Which of the crystals of space group P6/mmm has the required density of states near the Fermi level?

Here we search 10 crystals of space group P6/mmm for a density of states near the Fermi level of 0.474 states/eV per atom, allowing 0.020 states/eV per atom either way. Every calculation is an LAK run in VASP 6.6.1, made for one candidate before moving on. Earlier calculations have provided the mean nearest-neighbour distance for every candidate. These are collected in the following table.

| candidate | mean nearest-neighbour distance (Å) |
|---|---|
| LaPt5 | 2.8146 |
| HfBe2 | 2.3638 |
| Hf4Al3 | 2.7882 |
| BaPt5 | 2.8262 |
| HfNbB4 | 2.0397 |
| MgB2 | 2.0077 |
| SrGa2 | 2.8496 |
| VB2 | 1.9225 |
| YGa2 | 2.6985 |
| LaIr5 | 2.7506 |

Earlier results for crystals of space group P6/mmm show that those with a larger mean nearest-neighbour distance mostly have a higher density of states near the Fermi level. We use this to guide the choice.

We begin with MgB2, and its density of states near the Fermi level is found to be 0.213 states/eV per atom.

Since the value is too low, we choose HfBe2, with a larger mean nearest-neighbour distance of 2.3638 Å, and obtain 0.464 states/eV per atom.

HfBe2 meets the target with 0.464 states/eV per atom, after two runs.